Target band gap 1.996 eV, tolerance 0.100 eV, among 15 crystals that contain lead. Calculations one candidate at a time, r2SCAN in VASP. The structures used here were first relaxed with PBEsol.

The mean atomic mass is already known for each candidate:

```
candidate     structure  mean atomic mass (u)
Ba2WPbO6           I4/m                    76
AuPb2SbTe5         P3m1                   152
Sn4Pb2Te3Se3       P2/m                   126
SiGePb4C2            Pm                   119
WMoPb2O8            I-4                    69
Pb3C                 Pm                   158
GaPb2SbO6        P4/mmm                    70
HfTiPb2O6          Amm2                    74
Cs2SnPbI4Br2       Pmmm                   126
SnPb4Se5          I-4m2                   134
CaSn2PbO6          P4mm                    58
BaPb               Cmcm                   172
Sr2HfPbO6          P4/m                    66
SnPbBr2O           Immm                   100
Ba2SnPbO6        P4/mmm                    70
```

The choice of candidate relies on earlier results for crystals that contain lead, in which a higher mean atomic mass mostly came with a smaller band gap.

First run on GaPb2SbO6: 1.231 eV.

A lower mean atomic mass should raise the result. Candidate CaSn2PbO6 (58 u) gives 2.141 eV.

From a linear estimate the target lies at a mean atomic mass of about 60 u. Sr2HfPbO6, with 66 u, comes nearest of those left and gives 2.029 eV.

This crystal meets the target within tolerance, found after three runs. End of search.